## Finding a target ionisation energy among films with (100) faces

Which of 11 films with (100) faces has an ionisation energy of 5.763 eV, within 0.100 eV? The ionisation energy was calculated with r2SCAN in the unnamed plane-wave code, one candidate at a time.

The table lists the band gap of the candidates, as obtained in earlier calculations.

| candidate | crystal structure | film | band gap (eV) |
|---|---|---|---|
| PbO2(100) | Pbcn | 10.1 Å | 0.468 |
| Cd6TeS5(100) | C2 | 12.6 Å | 1.690 |
| BaLi2GeS4(100) | I-42m | 13.4 Å | 2.610 |
| Y2ScInN4(100) | I-4m2 | 9.6 Å | 1.585 |
| Ba6Sr5Pb4S15(100) | – | 11 Å, Pb at the surface | 1.467 |
| Zn3Hg2Se5(100) | Imm2 | 6.2 Å | 1.650 |
| KAlBrF3(100) | – | 7 Å, Br at the surface | 5.137 |
| AlBP2(100) | C2/m | 5.9 Å | 0.202 |
| LiSiNO(100) | Pca2_1 | 5.2 Å | 4.033 |
| InAg2BS4(100) | I-4 | 11.1 Å | 1.546 |
| CaSO4(100) | Cmcm | 7.0 Å | 6.469 |

The choice is guided by earlier results for films with (100) faces. In these, crystals with a larger band gap mostly also have a higher ionisation energy.

First in line is LiSiNO(100). Its ionisation energy is 6.048 eV. That is too high, so a crystal with a smaller band gap comes next: BaLi2GeS4(100), with a band gap of 2.610 eV. It gives 6.351 eV. The result for BaLi2GeS4(100) moved away from the target, against the rule of thumb, so the band gap is not all that matters. The search continues. Since the value is too high, the next candidate should have a smaller band gap. That is Cd6TeS5(100), at 1.690 eV, and it yields 5.940 eV. Drawing a straight line through the two most recent results gives a band gap of roughly 1.294 eV. Among those left, Ba6Sr5Pb4S15(100) (1.467 eV) is nearest, and its result is 4.928 eV. Below the target, so the search turns to a larger band gap. For Zn3Hg2Se5(100), with a band gap of 1.650 eV, the result is 5.776 eV. That matches the target of 5.763 eV, and the search ends with this crystal.